For Ir (bcc), which volume per atom brings the pressure to -9.4 GPa, within 0.8 GPa? We calculate it with BLYP, using VASP. The settings we can actually compute are 14.606, 16.511, 16.512 and 17.781 Å³, and no others.

Run one, at 14.606 Å³: 26.4 GPa.

So far the result is too high. The physics helps here: a smaller volume means a higher pressure. Following that, we run 16.512 Å³ and obtain -9.3 GPa. That is inside the tolerance. No further runs are needed.